**Crystals of space group R-3m: search by minimum direct gap**

Problem: which of 10 crystals of space group R-3m has a minimum direct gap of 4.89 eV within 0.20 eV? The minimum direct gap is calculated one candidate at a time with WC in FLEUR. Before the calculations reported here, each structure was relaxed using PBEsol.

For every candidate the mean atomic mass is available in advance:

```
candidate  mean atomic mass (u)
Ba2NCl                       81
Pb5Se2S3                    129
Ca2PI                        60
Y2ScInN4                     49
CdPb3S4                     108
KAsS2                        45
YOF                          41
LiCoO2                       24
Cs2O                         94
CsLuCl4                      75
```

Earlier results for crystals of space group R-3m show that those with a higher mean atomic mass mostly have a smaller minimum direct gap. This guides the choice of the next candidate.

The first candidate is Pb5Se2S3, with a minimum direct gap of 0.17 eV.

Since the value lies below the target, YOF is chosen for its lower mean atomic mass of 41 u. It yields 4.97 eV.

This crystal is the one sought, and the search ends after two runs.